Selecting among crystals that contain nitrogen by band gap

The question to be answered is which of 11 crystals that contain nitrogen has a band gap of 1.111 eV, within 0.070 eV. The band gap is calculated for one candidate at a time with PBE in CP2K.

The following table gives the known mean atomic mass of every candidate.

| candidate | structure | mean atomic mass (u) |
|---|---|---|
| Al3GaB2N6 | Cm | 21.4 |
| TiW2N3 | P-6m2 | 76.3 |
| AgNO3 | R3m | 34.0 |
| Zr8CN7 | Fm-3m | 52.5 |
| Mg2Zn2Si4P5N3 | P1 | 30.5 |
| TiCrN2 | P4/mmm | 32.0 |
| Sc4Al2GaN7 | R3m | 28.7 |
| Ta3NbV2N6 | P321 | 68.5 |
| YGa6InN8 | P-42m | 45.9 |
| Ti2SN2 | Cmc2_1 | 31.2 |
| TaN | NiAs type | 97.5 |

Among crystals that contain nitrogen, a higher mean atomic mass has mostly been found to go with a smaller band gap. The choice of candidates is guided accordingly.

The first candidate chosen is TiW2N3. Its band gap is calculated as 0.000 eV.

Since the result falls short of the target, the next candidate should have a lower mean atomic mass. Zr8CN7 is chosen (52.5 u), and 0.000 eV is obtained.

This is too low, so a crystal with a lower mean atomic mass is taken next: Mg2Zn2Si4P5N3, whose mean atomic mass is 30.5 u. It gives 1.110 eV.

Since the target of 1.111 eV is met within the tolerance, this crystal is taken as the answer.